The aim is to find, among 9 crystals of space group R3m, one with a mean nearest-neighbour distance of 2.4068 Å, within 0.0200 Å. Candidates are calculated one after another with PBE+D3 in CP2K. The mean atomic mass is already known for every candidate:

| candidate | mean atomic mass (u) |
|---|---|
| Ga2In2Sb3P | 95.67 |
| Ga5Sb4P | 86.66 |
| Ga2AsN | 57.09 |
| GaInSe2 | 85.62 |
| CuCNO | 26.39 |
| Ga2AsP | 61.34 |
| Zn2NCl | 45.05 |
| AlGa4As5 | 68.05 |
| Ga6InSb5P2 | 85.99 |

Previous results for crystals of space group R3m suggest a link: a higher mean atomic mass mostly comes with a larger mean nearest-neighbour distance. The choice of candidates follows this.

The search starts with AlGa4As5, which gives 2.4703 Å. The value lies above the target, so the next candidate needs a lower mean atomic mass. Ga2AsP, with 61.34 u, gives 2.4034 Å. This crystal is the one that was looked for, and the search ends after two runs.